The question is which of 9 crystals of space group I4_1/amd reaches a density of 6.51 g/cm³, to within 0.30 g/cm³. Each candidate is calculated in turn using PBEsol in VASP. Each candidate's mean atomic mass is known in advance and is given in the following table.

```
candidate,mean atomic mass (u)
Mo,96.0
LaTlO2,93.8
Pt,195.1
YPO4,30.6
Si,28.1
Sn,118.7
SiO2,20.0
Mg,24.3
Ru,101.1
```

For crystals of space group I4_1/amd, earlier results show that a higher mean atomic mass mostly goes with a higher density, and the choice of candidates followed this trend.

Pt is calculated first, with a result of 19.69 g/cm³.

The result is above the target, so we choose a crystal with a lower mean atomic mass, namely YPO4 (30.6 u). It gives 4.30 g/cm³.

The value lies below the target. The next candidate, LaTlO2, has a higher mean atomic mass of 93.8 u and gives 8.48 g/cm³.

From the results so far and the rule that guided the search, the wanted crystal should have a mean atomic mass between 30.6 u and 93.8 u. None of the untried candidates lies in this range. The closest result was that of LaTlO2, with 8.48 g/cm³.